The task is to find the biaxial strain in the (001) plane at which the minimum direct gap of SrSiO3 (cubic perovskite) reaches 5.53 eV, within 0.01 eV. HSE06 calculations in VASP provide the answer. We can run calculations only at -1.5, -1, -0.5 and 0 %.

Starting at 0 %, the result is 5.45 eV. The search opens at the extreme end of the range, and the result there is too low. That leaves settings on one side only. We run -0.5 % next and obtain 5.53 eV. This is close enough to 5.53 eV to meet the tolerance, so no further runs follow.